This search looks for a crystal with a maximum zone-centre phonon frequency without LO shift of 401 cm⁻¹, within 4 cm⁻¹, among 8 crystals of space group R3m. Each candidate is calculated separately with GFN1-xTB as implemented in tblite.

The candidates and their mean nearest-neighbour distance, known from earlier calculations, are as follows.

| candidate | mean nearest-neighbour distance (Å) |
|---|---|
| Al3Ga2BiAs4 | 2.507 |
| Al5As3P2 | 2.391 |
| Si5Ge2Sn3 | 2.502 |
| Al3Ga2As2P3 | 2.411 |
| Al5As4P | 2.401 |
| In4SbAsP2 | 2.613 |
| Al5In2P7 | 2.419 |
| AlB3As2P2 | 2.057 |

For crystals of space group R3m, earlier results indicate that the maximum zone-centre phonon frequency without LO shift is mostly lower where the mean nearest-neighbour distance is larger. This trend is used to select the next candidate. The first calculation, for Al3Ga2BiAs4, gives 318 cm⁻¹. As the result lies below the target, Al5As4P is chosen next for its smaller mean nearest-neighbour distance of 2.401 Å. It yields 418 cm⁻¹. From the last two results, a linear estimate locates the target at a mean nearest-neighbour distance of about 2.419 Å. Al5In2P7, at 2.419 Å, is the closest candidate left and gives 407 cm⁻¹. As the result lies above the target, Si5Ge2Sn3 is chosen next for its larger mean nearest-neighbour distance of 2.502 Å. It yields 399 cm⁻¹. This meets the target within the tolerance, and the crystal sought is thus identified.